Using GPAW with HSE06@PBE, we locate the thickness of a film with (10-10) faces at which GaAs (wurtzite) reaches a minimum direct gap of 2.447 eV to within 0.060 eV. Before computing these values, we optimize the structures with PBE. The available settings are limited to 3.5, 7, 10.6 and 14.1 Å.

Our starting point is 7 Å, with a result of 1.685 eV. The result lies below the target, so we probe 10.6 Å to see which way the value moves. This run gives 1.419 eV. The last step went the wrong way, so we move to 3.5 Å, on the other side. This gives 2.416 eV. This satisfies the tolerance, and the search concludes.